This search covers 13 silicon-doped crystals that contain nitrogen. The aim is a maximum gap near the Fermi level of 1.100 eV, with a tolerance of 0.070 eV, and the maximum gap near the Fermi level is computed with PBE in Quantum ESPRESSO for one candidate at a time.

The table below lists the distance to the site's neighbours of each candidate, taken from earlier calculations.

```
candidate   crystal structure                      defect  mean distance to neighbours (Å)
Sc3AlN4                 Pm-3m  Si-doped, cell of 32 atoms                           2.4051
Al3GaIn2N6               P31m  Si-doped, cell of 36 atoms                           1.8271
Li2CN2                 I4/mmm  Si-doped, cell of 45 atoms                           1.7410
Y2ScInN4                 Pmmm  Si-doped, cell of 32 atoms                           2.6334
GaInN2                   R-3m  Si-doped, cell of 28 atoms                           1.9816
NaNO3                     R32  Si-doped, cell of 45 atoms                           1.5757
ScAlN2                   C2/m  Si-doped, cell of 24 atoms                           2.0668
Sc3GaN4                  Pmm2  Si-doped, cell of 32 atoms                           2.0071
AlGaIn2N4                P3m1  Si-doped, cell of 32 atoms                           1.8507
YSc2N3                   Immm  Si-doped, cell of 30 atoms                           2.5558
Ge3N4                  P6_3/m  Si-doped, cell of 28 atoms                           1.7613
YGa6InN8                P-42m  Si-doped, cell of 32 atoms                           1.8081
Ga3InN4                  P3m1  Si-doped, cell of 32 atoms                           1.8251
```

Earlier results for silicon-doped crystals that contain nitrogen show that those with a larger distance to the site's neighbours mostly have a smaller maximum gap near the Fermi level. We use this to guide the choice of candidates.

The first candidate is Si-doped NaNO3, and its maximum gap near the Fermi level comes out as 2.815 eV. The result is above the target, which points to a crystal with a larger distance to the site's neighbours. Next is Si-doped Sc3AlN4 (2.4051 Å), giving 0.607 eV. Too low. We therefore moved to a smaller distance to the site's neighbours and took Si-doped ScAlN2, with 2.0668 Å. It yields 1.166 eV. With this value inside the tolerance, the search is complete and this crystal is the answer.